For CoB (Pnma), we search for the biaxial strain in the (001) plane that brings the in-plane stress to -4.26 GPa, allowing a deviation of 0.90 GPa. All runs use LDA in VASP. Only the following settings are available for runs: -1.6, -0.8, +0.8 and +1.6 %.

A first calculation at -1.6 % yields -9.55 GPa. Here more stretching needs more tensile stress. With the value so far too low, that places the next run at -0.8 %, and the result there is -4.65 GPa. That is within the tolerance, and the search is complete.